At which biaxial strain in its plane does the minimum direct gap of Bi2Se3 (single layer) reach 0.79 eV, within 0.01 eV? I answer this with LDA+SOC calculations in FLEUR. Before these calculations, I relaxed the crystal structures with PBE. The workflow only runs at a fixed set of settings, so I can choose among 0, +1, +2 and +3 % and no other values.

Starting at 0 %, I get 0.86 eV.

Because the first run, at the end of the range, gave a value that was too high, I could only move in one direction. I chose +1 % and obtained 0.82 eV.

Drawing a straight line through the last two points, I expect the target at about +1.7 %. The run at +2 %, the nearest setting, gives 0.79 eV.

With that, the target is met and no further runs are needed.

The following table gives the complete sequence of runs, in the order I ran them.

| strain (%) | minimum direct gap (eV) |
|---|---|
| 0 | 0.86 |
| 1 | 0.82 |
| 2 | 0.79 |